At which biaxial strain in the (0001) plane does the strain normal to the plane of ZrVS4 (P-6m2) reach −0.218 %, within 0.050 %? We answer this with calculations using PBE+D3(BJ) in the unnamed plane-wave code. Runs are available at -1, -0.5, +0.5 and +1 % and at no other settings.

A first calculation at −0.5 % yields 0.253 %. The result is too high, and a crystal that is stretched in a plane usually gets thinner across it. Following that, we choose +0.5 % for the next run and obtain −0.232 %. We are now close enough to the target of −0.218 %, and the search is complete after two runs. Interpolated between the runs, the setting for exactly −0.218 % is about +0.471 %.